## Target band gap of SiGeO4 (Cmmm) via control of strain along [100] under uniaxial stress

Objective: find the strain along [100] under uniaxial stress at which the band gap of SiGeO4 (Cmmm) reaches 2.45 eV within 0.01 eV. Each run is a PBE+D3 calculation in CP2K. Runs are available only at the following settings: -1.6, -0.8, 0, +0.8 and +1.6 %.

The initial calculation at −0.8 % yields 2.57 eV. Since the value exceeds the target and a single point gives no slope, a run at 0 % follows. Result: 2.53 eV.

From a linear estimate the target lies at about +1.60 %. At +1.6 %, the nearest available setting, the value is 2.46 eV. The result agrees with the target of 2.45 eV within the tolerance. The search is complete after three runs.